Which of 12 point defects in crystals that contain arsenic has a change in volume per atom of −0.66 %, within 0.10 %? The change in volume per atom was calculated for one candidate at a time with MACE-MPA-0 in MACE 0.3.16. The distance to the site's neighbours of each candidate is known from earlier calculations and is listed in the table below.

| candidate | crystal structure | defect | mean distance to neighbours (Å) |
|---|---|---|---|
| Cu3AsS4 | I-42m | Sb-doped, cell of 32 atoms | 2.59 |
| AlIn3AsP3 | P3m1 | 16.7% Si | 2.54 |
| ZnAlAsSe | R3m | Br-doped, cell of 28 atoms | 2.75 |
| AlIn7As6P2 | Pm | 8.33% Ge | 2.64 |
| ScAsO4 | I4_1/amd | 16.7% Si | 1.66 |
| Al3AsP2 | C222 | Ti-doped, cell of 24 atoms | 2.41 |
| Al2In4Sb3As3 | P3m1 | Si-doped, cell of 36 atoms | 2.51 |
| Al6SbAs4P | C222 | 6.25% Te | 2.71 |
| Al2GaAs3 | C2/m | Pb-doped, cell of 30 atoms | 2.90 |
| NaScAg2As2 | P-62m | Ca-doped, cell of 36 atoms | 3.29 |
| SnAs | rock salt | 3.7% Sb | 2.99 |
| AlGa3In2As6 | P3m1 | 16.7% Si | 2.48 |

For point defects in crystals that contain arsenic, earlier results indicate that the change in volume per atom is mostly larger where the distance to the site's neighbours is larger. The choice of candidates follows this tendency.

A first calculation on Pb-doped Al2GaAs3 yields 3.13 %.

To lower the result, a candidate with a smaller distance to the site's neighbours is needed. ScAsO4 with 16.7% Si, at 1.66 Å, gives −0.71 %.

This crystal meets the target within the tolerance and is the one sought.